Among 11 crystals that contain bismuth, I searched for one with a minimum optical phonon frequency of 163.39 cm⁻¹, to within 5.00 cm⁻¹, calculating candidates one by one with PBEsol in VASP 6.6.1.

From earlier calculations I already have the bulk modulus for every candidate, listed below.

| candidate | bulk modulus (GPa) |
|---|---|
| NaBiO3 (R3c) | 99.7 |
| KCdBi (P4/nmm) | 22.1 |
| AlGa3Bi4 (P-43m) | 42.3 |
| RbZnBi (P4/nmm) | 19.2 |
| NbRuBi (half-Heusler) | 167.7 |
| Bi2SeO2 (I4/mmm) | 87.7 |
| KMgBi (P4/nmm) | 21.7 |
| SrAl2Bi2 (P6_3/mmc) | 40.7 |
| BiSb3Te4Se2 (Cm) | 33.8 |
| BiO2 (C2/c) | 87.2 |
| Ga2BiP (I-42d) | 59.1 |

Among crystals that contain bismuth, a higher bulk modulus has mostly gone with a higher minimum optical phonon frequency in earlier results, so I let that guide which candidate to try. The first run, on KMgBi, gives 54.56 cm⁻¹. The value falls short, so the next candidate is NaBiO3, with the higher bulk modulus of 99.7 GPa. I get 147.27 cm⁻¹. Too low, so I move to a higher bulk modulus and pick NbRuBi (167.7 GPa). The result is 162.98 cm⁻¹. So this is the one, found after three runs.